Setting the density of HfVO4 (I-4m2) through the choice of biaxial strain in the (001) plane

We seek the biaxial strain in the (001) plane at which the density of HfVO4 (I-4m2) reaches 6.525 g/cm³ within 0.005 g/cm³, using calculations with PBE in VASP. The accessible settings are limited to -3, -2, -1 and 0 %.

The first run, at 0 %, gives 6.451 g/cm³.

As stretching a crystal usually lowers its density and the result so far is too low, the search moves to −2 %, giving 6.525 g/cm³. The target of 6.525 g/cm³ is thus met within tolerance, after two runs.